Which of 16 crystals of space group P3m1 has a minimum direct gap of 1.44 eV, within 0.10 eV? This is answered by calculating the minimum direct gap of one candidate at a time, with r2SCAN+rVV10 in VASP. All crystal structures in this set come from an earlier relaxation with PBEsol.

The search uses the mean atomic mass of each candidate, already known and given in this table.

```json
[
  {"candidate": "ScGaInN3", "mean atomic mass (u)": 45.3},
  {"candidate": "CdZnS2", "mean atomic mass (u)": 60.5},
  {"candidate": "TiSi3C4", "mean atomic mass (u)": 22.5},
  {"candidate": "ScInN2", "mean atomic mass (u)": 46.9},
  {"candidate": "LaScO3", "mean atomic mass (u)": 46.4},
  {"candidate": "AlIn2AsP2", "mean atomic mass (u)": 65.6},
  {"candidate": "AlIn2As3", "mean atomic mass (u)": 80.2},
  {"candidate": "AlIn3N4", "mean atomic mass (u)": 53.4},
  {"candidate": "ZrSiC2", "mean atomic mass (u)": 35.8},
  {"candidate": "Al3SbAsP", "mean atomic mass (u)": 51.4},
  {"candidate": "ScAlGaN3", "mean atomic mass (u)": 30.6},
  {"candidate": "Ge2SnSe2S", "mean atomic mass (u)": 75.7},
  {"candidate": "Sc2CS", "mean atomic mass (u)": 33.5},
  {"candidate": "La2YScO6", "mean atomic mass (u)": 50.8},
  {"candidate": "GaAlSb2", "mean atomic mass (u)": 85.1},
  {"candidate": "AlGaInAs3", "mean atomic mass (u)": 72.7}
]
```

Among crystals of space group P3m1, earlier results suggest that the minimum direct gap mostly falls as the mean atomic mass rises. The search uses this to choose the next candidate.

AlIn2As3 is calculated first, with a result of 0.73 eV.

Too low, so the next choice is AlIn2AsP2, whose mean atomic mass is lower (65.6 u). The result is 1.51 eV.

This crystal fits the search, and no further candidates are needed.